The task: find one of 11 films with (11-20) faces whose surface energy is 1.868 J/m², within 0.090 J/m². We calculate candidates one by one with r2SCAN in VASP. The table below shows the mean nearest-neighbour distance for each candidate, taken from earlier calculations.

| candidate | crystal structure | film | mean nearest-neighbour distance (Å) |
|---|---|---|---|
| Na2PtC2(11-20) | P-3m1 | 6.8 Å | 1.8988 |
| InAuSb2(11-20) | P3m1 | 6.4 Å | 2.6835 |
| ZnCuTe2(11-20) | P3m1 | 6.2 Å | 2.5337 |
| ZnCd4Te4Se(11-20) | R3m | 8.9 Å | 2.6862 |
| YAlO3(11-20) | R-3c | 10.6 Å | 1.9318 |
| KMgNiIO6(11-20) | P312 | 10.4 Å | 1.9525 |
| TiAl2Co(11-20) | R3m | 5.7 Å | 2.3914 |
| CdSe(11-20) | wurtzite | 8.6 Å | 2.6033 |
| MoP(11-20) | WC type | 8.0 Å | 2.4101 |
| Al2PN(11-20) | P3m1 | 5.2 Å | 1.9578 |
| Sc3AlN4(11-20) | R-3m | 4.7 Å | 2.0620 |

Earlier results for films with (11-20) faces show that those with a larger mean nearest-neighbour distance mostly have a lower surface energy. We use this to guide the choice. The first candidate is MoP(11-20). Its surface energy comes out as 2.604 J/m². This is too high. So we pick a crystal with a larger mean nearest-neighbour distance: InAuSb2(11-20), with 2.6835 Å. It gives 0.252 J/m². The linear estimate gives a mean nearest-neighbour distance of about 2.4957 Å. Of the crystals left, ZnCuTe2(11-20) lies nearest, at 2.5337 Å. We get 0.400 J/m². We stop the search after three runs. The results and the rule behind the search say that the wanted crystal should have a mean nearest-neighbour distance between 2.4101 Å and 2.5337 Å. None of the untried candidates lies there. Among the crystals tried, MoP(11-20) comes closest, at 2.604 J/m².